### The band gap of crystals that contain potassium and selection of a candidate with the target value

Which of 12 crystals that contain potassium has a band gap of 2.13 eV, within 0.20 eV, was determined by calculating the band gap of the candidates one by one with HSE06@PBE in GPAW. All calculations were performed on geometries previously relaxed with r2SCAN. The table below summarizes the mean atomic mass of the candidates, which was known prior to the search.

| candidate | mean atomic mass (u) |
|---|---|
| CsK3P2O6F2 (Pmn2_1) | 32 |
| K2InBO4 (F-43m) | 33 |
| K3TaO8 (I-42m) | 36 |
| KAgCl2 (P-3m1) | 54 |
| KTaO3 (R-3) | 54 |
| KMgF3 (cubic perovskite) | 24 |
| K2TeBr6 (P4/mnc) | 76 |
| KAuC2N2 (R-3) | 48 |
| KPt2S3 (R-3m) | 88 |
| K3SiF7 (P4/mbm) | 25 |
| K2GeSnI6 (Pm) | 103 |
| K2As4S7 (C2/c) | 46 |

Candidates were selected with the help of earlier results for crystals that contain potassium, which show that a higher mean atomic mass mostly coincides with a smaller band gap.

Initially, KAuC2N2 was calculated, and its band gap was found to be 3.34 eV. The result lay above the target. Accordingly, a candidate with a higher mean atomic mass was selected, namely KAgCl2 (54 u), which gave 4.15 eV. The result for KAgCl2 moved away from the target, contrary to the rule of thumb, which indicates that the mean atomic mass is not the only factor. The search was nevertheless continued. Since the value exceeded the target, K2TeBr6, with a higher mean atomic mass of 76 u, was calculated next, yielding 2.87 eV. Fitting a straight line to the last two results pointed to a mean atomic mass of about 89 u. Next was KPt2S3, with 88 u, the nearest available. Result: 2.12 eV. With this value, the crystal sought was found, and no further candidates were examined.